Which of 10 cadmium-doped crystals has a maximum gap near the Fermi level of 3.851 eV, within 0.100 eV? To find out, the maximum gap near the Fermi level is calculated with r2SCAN in VASP, one candidate at a time. Earlier calculations give the distance to the site's neighbours of each candidate, as listed below.

| candidate | crystal structure | defect | mean distance to neighbours (Å) |
|---|---|---|---|
| AlGaIn2P4 | P-4m2 | Cd-doped, cell of 32 atoms | 2.5414 |
| Mg2InCuS4 | I-42m | Cd-doped, cell of 32 atoms | 2.5472 |
| NaIO2F2 | Cmcm | Cd-doped, cell of 24 atoms | 2.2523 |
| In3Ag3Hg2Te8 | P-4 | Cd-doped, cell of 32 atoms | 2.8341 |
| ZnCu2GeTe4 | I-42m | Cd-doped, cell of 32 atoms | 2.7931 |
| AlGa2As3 | P6_3mc | Cd-doped, cell of 36 atoms | 2.6018 |
| Y3InN4 | R-3m | Cd-doped, cell of 32 atoms | 2.4832 |
| YAlO3 | Imma | Cd-doped, cell of 40 atoms | 2.3521 |
| ScAl2BiO6 | R3 | Cd-doped, cell of 40 atoms | 2.3747 |
| Mg3Zn5S8 | Pm | Cd-doped, cell of 32 atoms | 2.5154 |

The search is guided by earlier results for cadmium-doped crystals, in which a larger distance to the site's neighbours usually came with a smaller maximum gap near the Fermi level. The first candidate is Cd-doped YAlO3, with a maximum gap near the Fermi level of 4.901 eV. Since the result is too high, the search turns to Cd-doped Y3InN4, whose distance to the site's neighbours is larger at 2.4832 Å. Its result is 1.419 eV. A straight line through the last two results puts the target at a distance to the site's neighbours of about 2.3916 Å. Of the crystals left, Cd-doped ScAl2BiO6 comes nearest, at 2.3747 Å, and gives 3.872 eV. That is close enough to the target to end the search, after three runs, with this crystal.